Among 11 crystals of three elements, the question is which has a minimum direct gap of 2.2 eV, within 0.1 eV. To answer it, candidates are calculated in turn with PBEsol in GPAW with local orbitals. The crystal structures were relaxed beforehand with PBE, a different method from the one used for the values here. Before the search begins, the mean atomic mass is already available for every candidate, as shown below.

```
candidate,mean atomic mass (u)
SnSiO4 (I4_1/amd),35
Ga2CdS4 (I-4),54
Ge2TeSe (R-3m),88
ZnBeO2 (P3m1),27
Si2N2O (Cmc2_1),20
Hf2GeO6 (Immm),58
HfAg4S4 (I-42m),82
TaNbO5 (Pm),51
Hf2SnO6 (Immm),64
CaMoO4 (I4_1/a),33
Rb2TiCl6 (Fm-3m),48
```

To choose among the candidates, we use what earlier results for crystals of three elements show: a higher mean atomic mass mostly comes with a smaller minimum direct gap.

First calculated is Si2N2O, and the result is 5.0 eV.

Since the result lies above the target, we turn to a crystal with a higher mean atomic mass. This is Hf2GeO6, at 58 u, and it gives 0.9 eV.

A linear estimate from the last two results places the target near a mean atomic mass of 46 u. The closest remaining candidate is Rb2TiCl6, at 48 u. It gives 2.1 eV.

With this result the search is complete, and this is the crystal that was looked for.